At what thickness of a film with (0001) faces does the band gap of SiO2 (P3_221) reach 4.199 eV, within 0.010 eV? We answer this with calculations using r2SCAN in VASP 6.6.1. The structures were not relaxed with the same method: that step was done earlier with PBE. Only the following settings are available for runs: 7.4, 11, 14.7 and 18.4 Å.

We begin at 7.4 Å and obtain 4.001 eV. An initial calculation at the limit of the range gave a value below the target. Only settings in one direction are therefore left, and 11 Å follows with 4.126 eV. We moved in the right direction, but not far enough. The next run, at 14.7 Å, gives 4.173 eV. Not far enough yet. The next setting along the same direction is 18.4 Å, and it gives 4.201 eV. We have reached the target of 4.199 eV within the tolerance, which ends the search.

Here is the full list of runs from this exercise, kept in the order of calculation.

| thickness (Å) | band gap (eV) |
|---|---|
| 7.4 | 4.001 |
| 11 | 4.126 |
| 14.7 | 4.173 |
| 18.4 | 4.201 |